We want to find which of 11 crystals that contain niobium has a maximum zone-centre phonon frequency without LO shift of 333.22 cm⁻¹, within 20.00 cm⁻¹. We calculate the maximum zone-centre phonon frequency without LO shift for one candidate at a time with PBE in VASP. Each candidate comes with a known mean atomic mass, listed in the table below.

```
candidate              mean atomic mass (u)
Li2TaNbO6 (Pmm2)                      38.37
Rb2TaNbO6 (Fm-3m)                     54.08
LiNbSO (Pmm2)                         36.98
NbZn2 (cubic Laves)                   74.56
NbAl3Pt2 (Pmc2_1)                     94.00
Ba2ZrNbO6 (Fm-3m)                     55.48
NbCoSb (half-Heusler)                 91.20
YNbO4 (Cmmm)                          40.97
BaNbAsO6 (P312)                       44.57
MgHf2Nb (Pmm2)                       118.55
ScNbSi2 (Pmn2_1)                      48.51
```

Among crystals that contain niobium, a higher mean atomic mass mostly goes with a lower maximum zone-centre phonon frequency without LO shift, according to earlier results. This guides which candidate I pick next.

Our first calculation treats YNbO4 and gives a maximum zone-centre phonon frequency without LO shift of 763.48 cm⁻¹. To bring the result down, we look for a crystal with a higher mean atomic mass. NbCoSb, at 91.20 u, gives 220.49 cm⁻¹. The last two results suggest, by a straight line, a mean atomic mass of about 80.77 u for the target. Among the candidates left, NbZn2 (74.56 u) is nearest, and its result is 322.32 cm⁻¹. The search stops here, after three runs, because this crystal meets the target closely enough.